# Which biaxial strain in the (001) plane gives CaVAsO6 (Cm) the wanted volume per atom

At which biaxial strain in the (001) plane does the volume per atom of CaVAsO6 (Cm) come to 14.39 Å³, within 0.02 Å³? This was answered with PET-OMAD-S calculations in UPET 0.3.1. Runs were possible only at -1, -0.5, 0, +0.5 and +1 %.

The first run, at +0.5 %, gave 14.65 Å³. The last value came out too high. As stretching a crystal usually gives it more volume, the appropriate side was clear, and 0 % produced 14.57 Å³. A straight line through the two latest runs gave about −1.12 % for the target, so the next run was at −1 %, the closest available. It gave 14.39 Å³. The result fell inside the tolerance, so no further runs were made. The search took three runs.

The runs were carried out in the following order.

```
strain (%)  volume per atom (Å³)
0.5                        14.65
0                          14.57
−1                         14.39
```